### Screening of crystals of space group R3 by Young's modulus

Which of 11 crystals of space group R3 has a Young's modulus of 90.17 GPa, within 4.00 GPa? The Young's modulus is calculated for one candidate at a time, with rigid-ion Morse in LAMMPS.

For each candidate, the volume per atom had already been calculated. These values are collected in the table below.

```
candidate	volume per atom (Å³)
ZrMn2GeO6	11.17
AlCuSn2O6	10.35
CaZnSn2O6	12.27
Zn4SiGe3O12	9.28
TiNi2SnO6	10.81
ZrTiCoNiO6	11.15
Ti2AlCuO6	9.50
Sc3AlO6	10.90
CrCuSn2O6	10.87
Ti2ZnNiO6	10.38
CaZn5O6	12.41
```

Earlier results for crystals of space group R3 show that those with a larger volume per atom mostly have a lower Young's modulus. This was used to guide the choice of candidates. First, Zn4SiGe3O12 is calculated, giving a Young's modulus of 295.88 GPa. A crystal with a larger volume per atom is required, as the last value is too high. CaZn5O6, whose volume per atom is 12.41 Å³, yields 92.75 GPa. The target of 90.17 GPa is matched within the tolerance by this crystal, and the search was closed after two runs.